Which of 9 crystals of space group P4mm has a volume per atom of 17.73 Å³, within 0.20 Å³? We calculate the volume per atom candidate by candidate with PBE+D3(BJ) in GPAW. The candidates and their known mean atomic mass are:

```
candidate   mean atomic mass (u)
Ba2GaAuBr8                    98
NaNbSb2O6                     46
ZrCdBr2O2                     66
Fe2AsCl                       56
MgZrO3                        33
Ca2SnPbF8                     47
GaCuCl2F2                     40
SnPbO2                        89
Li2Be2TeC                     29
```

Earlier results indicate that, among crystals of space group P4mm, the volume per atom is mostly larger when the mean atomic mass is higher. We let this guide the search.

1. For MgZrO3, the first candidate, we obtain a volume per atom of 14.16 Å³.
2. Since the result is too low, we go to a higher mean atomic mass: Ca2SnPbF8, at 47 u, gives 15.41 Å³.
3. From a linear estimate through the last two points, the target lies at a mean atomic mass of about 73 u. ZrCdBr2O2, at 66 u, comes closest and returns 18.94 Å³.
4. A linear estimate from the last two results places the target near a mean atomic mass of 59 u. We take Fe2AsCl, the closest remaining candidate at 56 u, and obtain 17.64 Å³.

This crystal is the one the search looks for, and the search ends after four runs.